Which of 10 crystals of 5 elements has a mean nearest-neighbour distance of 2.5875 Å, within 0.0300 Å? The mean nearest-neighbour distance is calculated for one candidate at a time, with PBEsol in VASP.

All candidates have a known mean atomic mass. The table gives these values.

| candidate | structure | mean atomic mass (u) |
|---|---|---|
| Zr2AlIn2CdNi4 | Amm2 | 78.6 |
| CoPd4PtSi2Ge | Pm | 89.8 |
| SnH5CN2Cl3 | Amm2 | 22.5 |
| Ti2NbVPdSi3 | Pmm2 | 53.8 |
| SrCaZrSnO6 | F-43m | 43.4 |
| Co2NiPdSi3Ge | Pm | 55.0 |
| GaIn2Cu3Se3S3 | P31m | 68.6 |
| Ca2MgZnI2N2 | Cmm2 | 56.5 |
| In2B2AsPN2 | Pm | 48.1 |
| ScGe2BiTe4Se | Cm | 109.8 |

For crystals of 5 elements, earlier results link the mean atomic mass and the mean nearest-neighbour distance. A higher mean atomic mass mostly means a larger mean nearest-neighbour distance. The choice of candidates follows this rule.

1. The first candidate is Ca2MgZnI2N2. Its mean nearest-neighbour distance comes out at 2.2721 Å.
2. Too low. A crystal with a higher mean atomic mass is next. Zr2AlIn2CdNi4 has 78.6 u and gives 2.5578 Å.

The value fits the target within the tolerance. The search ends after two runs.